Using PBE in FLEUR MaX-R8.1, we calculate the net spin moment per atom of 10 crystals with the half-Heusler structure, one at a time, until we find one at 0.28 μB within 0.04 μB.

Here are the values of density of states near the Fermi level for the candidates, known from earlier calculations.

```
candidate  DOS within 0.2 eV of the Fermi level (states/eV per atom)
MnPtSb                                                           0.3
HfCoSi                                                           1.4
HfVSi                                                            1.2
MnPtAs                                                           0.3
MnAuSb                                                           0.5
MnAuSi                                                           0.2
MnAuSn                                                           0.3
MnPtSn                                                           0.6
PdMoSi                                                           0.7
VNiSi                                                            1.3
```

Earlier results for crystals with the half-Heusler structure show that those with a higher density of states near the Fermi level mostly have a smaller net spin moment per atom. We use this to guide the choice among the candidates.

1. Our first calculation is for PdMoSi, with a result of 0.63 μB.
2. We are too high, which points to a crystal with a higher density of states near the Fermi level. With 1.2 states/eV per atom, HfVSi fits, and it gives 1.27 μB.
3. HfVSi did not behave as the rule of thumb suggested: its result moved away from the target. So the density of states near the Fermi level is not the whole story, and we keep searching. We are too high, which points to a crystal with a higher density of states near the Fermi level. With 1.4 states/eV per atom, HfCoSi fits, and it gives 0.28 μB.

That makes this crystal the one we wanted, and the search is done.